Using PBEsol+D3(BJ) in VASP, we calculate the band gap of 14 crystals that contain gallium one after the other until one of them comes within 0.1 eV of 1.5 eV. We took the structures as relaxed with r2SCAN and did not relax them again.

Each candidate's mean atomic mass is already available and is shown in the table.

| candidate | structure | mean atomic mass (u) |
|---|---|---|
| AlGaSe3 | C2/m | 66.72 |
| InGaZnO4 | R3m | 44.85 |
| Al2Ga2SbP3 | Amm2 | 51.01 |
| AlGaIn2AsP3 | Cm | 61.77 |
| GaInCdO4 | R3m | 51.56 |
| GaIn5SbP5 | Pmm2 | 76.70 |
| GaIn5AsP5 | Pmm2 | 72.80 |
| AlGaTe3 | C2/m | 95.90 |
| Ga7As6P | R3 | 69.18 |
| AlGaIn2Sb3As | Cm | 95.82 |
| Ga2In3As5 | C2 | 85.85 |
| GaCuTe2 | I-42d | 97.12 |
| MgGaInO4 | R3m | 38.98 |
| AlGaS3 | C2/m | 38.58 |

In crystals that contain gallium, as earlier results show, the band gap mostly decreases as the mean atomic mass becomes higher. This served as our guide in the search. The search begins with GaIn5AsP5. Its band gap is 0.4 eV. To bring the value up, we take AlGaS3, which has a lower mean atomic mass (38.58 u). This gives 1.5 eV. This is within the tolerance of the target value, so this crystal is the one we wanted and no further candidates need to be checked.